We want the strain along [001] under uniaxial stress at which AlCu (P-1) has a transverse strain of -0.4 %, to within 0.1 %. The runs below use CHGNet 0.3.0 in the chgnet package. Keep in mind that the calculations are available at -2, -1, +1 and +2 % and at no other settings.

At +2 %, the result is -0.7 %.

At this point the result is too low. It is known that a crystal that is stretched in one direction usually shrinks across it. Following that, the next run uses +1 %, and the value there is -0.3 %.

That result is close enough to the target, and the search ends.

Exactly -0.4 % corresponds, by interpolation between the runs, to about +1.25 %.